Which of 15 crystals of space group Pm has a band gap of 4.21 eV, within 0.20 eV? To answer this, we calculated the band gap of the candidates one at a time, with revPBE in GPAW 26.7.0. Structural relaxation had already been carried out with PBEsol before these values were calculated. The table below gives the mean atomic mass of each candidate, which was known before the search began.

| candidate | mean atomic mass (u) |
|---|---|
| Sr2SeSO6 | 38 |
| ZrHf2TiO8 | 52 |
| Al2In4SbP5 | 66 |
| ZrTaSiGe | 93 |
| YAlGa2N4 | 39 |
| BaCaHf2O6 | 63 |
| Si5GeN8 | 23 |
| Ge2SeSO6 | 35 |
| CaY2TeSe3 | 83 |
| Ti4Ni4Si2GeSn | 56 |
| HgSnPb2Te3Se | 149 |
| Ti2NiPdSi4 | 47 |
| TaNb2VC2N2 | 59 |
| TaNbCN | 75 |
| ZrVSiGe | 61 |

The selection was guided by the trend seen earlier for crystals of space group Pm, in which a higher mean atomic mass mostly comes with a smaller band gap.

A first calculation, for TaNb2VC2N2, yielded a band gap of 0.00 eV. That was lower than wanted, so the search continued with Si5GeN8, which has a lower mean atomic mass at 23 u. Its result was 4.17 eV. With this result the sought crystal had been found, and no further candidates were examined.